Tuning the density of Ta4Nb3C7 (R-3m) by biaxial strain in the (0001) plane

The aim is to find the biaxial strain in the (0001) plane that brings the density of Ta4Nb3C7 (R-3m) to 11.168 g/cm³, within 0.040 g/cm³. Each run is a PET-MAD-S 1.6 calculation in UPET. For reference, the available settings are -3, -1.5, 0, +1.5 and +3 %, and no others.

The first run, at −3 %, gives 11.881 g/cm³. So far the result is too high, and stretching a crystal usually lowers its density. The search therefore continues with −1.5 %, and the value becomes 11.678 g/cm³. The value moved toward the target but did not reach it. Going further, to +1.5 %, gives 11.337 g/cm³. A linear estimate based on the two most recent runs points to about +3.0 %. Running at the nearest setting, +3 %, gives 11.148 g/cm³. With this, the target of 11.168 g/cm³ is reached within the tolerance, and no further runs are needed.